**Matching a wanted effective hole mass among crystals that contain gallium**

Goal: find which of 14 crystals that contain gallium has an effective hole mass of 2.023 mₑ, within 0.070 mₑ. Candidates are calculated one at a time with PBE+D3(BJ) in CP2K 2026.2. Structures come from an earlier relaxation with PBE. Earlier calculations give the following band gap for the candidates:

| candidate | band gap (eV) |
|---|---|
| Lu4Al3GaO12 (R3) | 3.6 |
| LuGa3O6 (Cm) | 2.1 |
| Al2GaInS6 (R3) | 1.2 |
| Lu4AlGa3O12 (R3) | 3.0 |
| Zn3GaInO6 (R3m) | 0.9 |
| Al2GaInSb4 (P-4m2) | 0.3 |
| AlGaCu2Te4 (I-4) | 0.4 |
| Al3Ga2As3P2 (Cm) | 1.5 |
| Ga2Tl2SeS3 (Pm) | 1.0 |
| Li4AlGa2InO8 (C2) | 2.8 |
| AlGa5N6 (Cm) | 2.1 |
| AlGa6InP8 (Pm) | 1.3 |
| AlGaSbP (Cm) | 0.5 |
| Al4Ga3As7 (R3m) | 0.8 |

For crystals that contain gallium, earlier results link a larger band gap mostly to a larger effective hole mass. The next candidate is chosen accordingly.

The first calculation, for Al2GaInS6, gives 0.682 mₑ. Below target. The next candidate, Lu4AlGa3O12, has a larger band gap of 3.0 eV and gives 2.024 mₑ. This crystal is therefore the one looked for. Search complete after two runs.